Search over strain along [0001] under uniaxial stress for a wanted uniaxial stress of Mg3Zn2O5 (R-3m)

For Mg3Zn2O5 (R-3m), the strain along [0001] under uniaxial stress was sought at which the uniaxial stress equals -6.83 GPa, within 0.80 GPa. The answer was obtained from PBEsol calculations in the unnamed code. The answer has to be looked for among -3, -1.5, +1.5 and +3 %, since runs are possible at these settings only.

A first run was made at +3 % and gave 8.56 GPa. It is known that more stretching needs more tensile stress. With the current value too high, the search was therefore moved to -1.5 %, where -4.24 GPa was found. A straight line through the last two results gives about -2.4 % for the target. The nearest available setting is -3 %, which gave -8.42 GPa. No setting was found that meets the tolerance. The target of -6.83 GPa lies between the results for the neighbouring settings -3 % and -1.5 %, but neither is close enough. The closest is -3 %, with -8.42 GPa. A straight line between the two results reaches the target at about -2.4 %.